# On the biaxial strain in the (001) plane required for a given mean nearest-neighbour distance of ZrHf3O8 (P-4m2)

This section seeks the biaxial strain in the (001) plane that brings the mean nearest-neighbour distance of ZrHf3O8 (P-4m2) to 2.092 Å within 0.002 Å, using a series of PBE calculations in GPAW. The set of settings at which calculations were possible is limited to -2.4, -1.2, 0, +1.2 and +2.4 %.

At -2.4 %, the initial run yields 2.054 Å.

At this stage the result is too low. It is known that stretching a crystal usually moves its atoms apart, and the search therefore moves to 0 %. This setting gives 2.079 Å.

A linear estimate from the last two runs places the target near +1.2 %. The closest setting that can be used is +1.2 %, and there the value is 2.091 Å.

This value meets the target of 2.092 Å within the tolerance, so no further runs are required.